We require the biaxial strain in the (100) plane that brings the density of Ba2HfTiO6 (P4/mmm) to 7.053 g/cm³ (tolerance 0.010 g/cm³). Runs were made with VASP 6.6.1 at the PBE level. The settings that can be calculated are 0, +0.75, +1.5 and +2.25 %. Values in between cannot be run.

A first calculation at +1.5 % yields 6.975 g/cm³. The result stands too low, and stretching a crystal usually lowers its density. On that basis +0.75 % is chosen next and gives 7.050 g/cm³. That is within tolerance. The required setting is +0.75 %, giving 7.050 g/cm³ against a target of 7.053 g/cm³, found in two runs.